The aim was to find which of 11 crystals of space group C2 had a band gap of 3.580 eV, within 0.200 eV. The band gap was calculated for one candidate at a time with PBE in ABINIT. Each candidate's mean atomic mass was known beforehand, as listed here.

| candidate | mean atomic mass (u) |
|---|---|
| LiScAs2O7 | 29 |
| Mg2C2S3O3 | 22 |
| Na2AlInSi4O12 | 25 |
| ZrSi2O6 | 27 |
| Hf4NbAlC6 | 75 |
| TiSi2O6 | 22 |
| Cu4SiCO6 | 33 |
| HfTiSi2Ge2 | 71 |
| Li2HfWO6 | 47 |
| Pb6Te3Se2S | 151 |
| Al2In2SbAs2P | 73 |

In earlier results for crystals of space group C2, those with a higher mean atomic mass mostly had a smaller band gap, and this trend guided the search.

First, TiSi2O6 was calculated, giving 4.181 eV.

Being too high, this pointed to a crystal with a higher mean atomic mass. The choice was Cu4SiCO6, with 33 u, and it gave 1.398 eV.

A straight line through the last two results put the target at a mean atomic mass of about 24 u. Of the crystals left, Na2AlInSi4O12 came nearest (25 u), and it gave 4.252 eV.

The straight line through the two latest results met the target at a mean atomic mass of about 27 u, and ZrSi2O6, at 27 u, was the nearest candidate left. It gave 5.183 eV.

ZrSi2O6 did not follow the rule of thumb, and its result lay further from the target. The mean atomic mass was thus not all that counted, and the search went on. Being too high, this pointed to a crystal with a higher mean atomic mass. The choice was LiScAs2O7, with 29 u, and it gave 3.462 eV.

This was the crystal that had been looked for, and the search ended after five runs.